### Tuning the mean nearest-neighbour distance of MgZrOs2C4 (P4mm) by biaxial strain in the (110) plane

The question is at which biaxial strain in the (110) plane the mean nearest-neighbour distance of MgZrOs2C4 (P4mm) reaches 1.765 Å, within 0.001 Å. I answer it with CHGNet 0.3.0 calculations in the chgnet package. The set of settings I can compute is fixed to -2, -1, 0, +1 and +2 %, and no other setting can be checked.

The first run, at 0 %, gives 1.778 Å. So far the value is too high. It is known that stretching a crystal usually moves its atoms apart. I therefore choose -2 % as the next setting and obtain 1.765 Å. With this the target is met, and I close the search after two runs.